Using r2SCAN in the unnamed plane-wave code, we calculate the volume per atom of 13 crystals that contain hafnium one at a time until we find one that reaches 14.0 Å³ within 0.2 Å³.

We already know the mean atomic mass of all the candidates, and it is given in the following table.

| candidate | structure | mean atomic mass (u) |
|---|---|---|
| HfSiGe2O8 | Pm | 40.0 |
| Hf2TiNbN2 | Amm2 | 87.6 |
| ZrHf5Ni3Pt3Ge6 | Pmm2 | 121.2 |
| HfNbB4 | P6/mmm | 52.4 |
| HfC | P3m1 | 95.3 |
| Hf2Pb2N3F3 | Pmmm | 87.0 |
| Hf2SiSnO8 | Imm2 | 52.6 |
| HfNbMo2N4 | P2/m | 64.9 |
| HfTa3O8 | Pmmm | 70.8 |
| BaSrHfNbO6 | F-43m | 59.2 |
| ZrHf2TiO8 | I-4 | 52.0 |
| HfWO4 | Pmn2_1 | 71.1 |
| HfTiSi2Ge2 | F222 | 71.3 |

Within crystals that contain hafnium, earlier results show that a larger volume per atom is mostly found together with a higher mean atomic mass, and we let this guide the choice.

The search opens with HfNbB4, whose calculated volume per atom is 9.5 Å³.

To raise the result, a candidate with a higher mean atomic mass is selected: Hf2TiNbN2 (87.6 u), giving 14.1 Å³.

This crystal thus meets the target of 14.0 Å³ within the tolerance, and the search is complete after two runs.